**Share of In replaced by Ga needed for a target shear modulus of InN (zinc blende)**

Task: set the share of In replaced by Ga so that the shear modulus of InN (zinc blende) is 70.06 GPa, within 3.00 GPa. Method: PBE. Program: the unnamed code. Runs are possible only at 0, 25, 50, 75 and 100 %.

The search starts at 100 %. The result is 102.42 GPa. The value from the first run is too high. That run used an extreme setting, so only one direction is left. We take 50 % next. The result is 71.66 GPa. This lies within the tolerance. The search is complete after two runs.